Which of 13 crystals that contain gold reaches a mean nearest-neighbour distance of 2.9738 Å, within 0.0300 Å? To answer this, the mean nearest-neighbour distance is calculated with PBEsol in VASP, one candidate after another.

Each candidate's mean atomic mass is available beforehand and is given in the following table.

| candidate | mean atomic mass (u) |
|---|---|
| AgAu2Bi (F-43m) | 177.7 |
| MnAu (P4/nmm) | 126.0 |
| ZnAuP3 (C2/m) | 71.1 |
| K2AuAsCl6 (Fm-3m) | 56.3 |
| AuSbTe2O8 (P2) | 58.5 |
| InAgAuSn (P3m1) | 134.6 |
| InAg3Au3Sn (P-6m2) | 143.5 |
| CaAgAuSiS4 (C2) | 62.7 |
| Ag5AuPt6 (I4/mmm) | 158.9 |
| CoAuSn2 (Pmma) | 123.3 |
| Li2Mg4CoAu (R-3m) | 45.9 |
| In2CoAu (P3m1) | 121.4 |
| Cs2CoAuF6 (Fm-3m) | 63.6 |

For crystals that contain gold, earlier results indicate that a higher mean atomic mass mostly comes with a larger mean nearest-neighbour distance. This relation is used to direct the search. The search begins with AuSbTe2O8, whose mean nearest-neighbour distance comes out as 1.9630 Å. With the value too low, the next choice is AgAu2Bi, which has a higher mean atomic mass of 177.7 u and gives 2.9548 Å. The search therefore ends with this crystal, which matches the target of 2.9738 Å after two runs.